## Selecting from crystals of space group Cc by Young's modulus

Which of 12 crystals of space group Cc has a Young's modulus of 297.2 GPa, within 6.0 GPa? We compute the Young's modulus one candidate at a time with PET-MAD-S 1.6 in UPET.

The mean nearest-neighbour distance of each candidate is known from earlier calculations and listed below.

```
candidate,mean nearest-neighbour distance (Å)
GaInTeS2,2.40
ZnPdIr2B2,2.17
Si3Ge3N8,1.76
AlGa2Cd3Bi3Te3,2.74
BaSeS,2.59
InAuSn3,2.87
MgZn3Hg2Se6,2.50
TiWO5,1.80
MgCd2TeS2,2.55
LiPSe2,2.37
AlAuS3,2.35
ZnHg2Te3,2.71
```

Earlier results show that, for crystals of space group Cc, the Young's modulus is mostly lower when the mean nearest-neighbour distance is larger. This guides which candidate comes next.

The search begins with MgCd2TeS2, at 44.9 GPa.

Too low. Next is Si3Ge3N8, with the smaller mean nearest-neighbour distance of 1.76 Å, giving 293.7 GPa.

That is within tolerance. This crystal is the one looked for, and the search ends.